**Searching crystals that contain tin for a chosen minimum direct gap**

A minimum direct gap of 1.20 eV, within 0.10 eV, is wanted from one of 10 crystals that contain tin. Calculations with HSE06 in VASP test the candidates one after another. The geometries come from an earlier relaxation with PBE.

The table gives the known mean atomic mass of each candidate.

```json
[
  {"candidate": "Si3SnC4", "structure": "P3m1", "mean atomic mass (u)": 31.4},
  {"candidate": "CaSc2SnO6", "structure": "R3", "mean atomic mass (u)": 34.5},
  {"candidate": "SrSc2SnO6", "structure": "R32", "mean atomic mass (u)": 39.2},
  {"candidate": "Ti2Sn3O10", "structure": "Cmm2", "mean atomic mass (u)": 40.8},
  {"candidate": "SiGeSn3C3", "structure": "R3m", "mean atomic mass (u)": 61.6},
  {"candidate": "ZrPdSn", "structure": "half-Heusler", "mean atomic mass (u)": 105.5},
  {"candidate": "RbKSn2I6", "structure": "P4/mmm", "mean atomic mass (u)": 112.3},
  {"candidate": "SnPbSeS", "structure": "R3m", "mean atomic mass (u)": 109.2},
  {"candidate": "Sr2SnPbO6", "structure": "Fm-3m", "mean atomic mass (u)": 59.7},
  {"candidate": "SrSnO3", "structure": "I4/mcm", "mean atomic mass (u)": 50.9}
]
```

In crystals that contain tin, a higher mean atomic mass tends to come with a smaller minimum direct gap. Earlier results show this, and it steers the next pick. The first calculation, for Si3SnC4, gives a minimum direct gap of 3.55 eV. The result exceeds the target, so a higher mean atomic mass is needed. SiGeSn3C3 has 61.6 u and gives 0.22 eV. A linear estimate from the last two points gives a mean atomic mass of about 52.7 u. Of those left, SrSnO3 comes nearest, with 50.9 u. It gives 3.14 eV. With a straight line through the last two results, we expect the target near a mean atomic mass of 58.0 u. We take Sr2SnPbO6 (59.7 u) and get 1.06 eV. The search ends without a match. By the results so far and the search rule, the wanted crystal should have a mean atomic mass between 50.9 u and 59.7 u. No untried candidate lies in that range. The closest result was Sr2SnPbO6's, at 1.06 eV.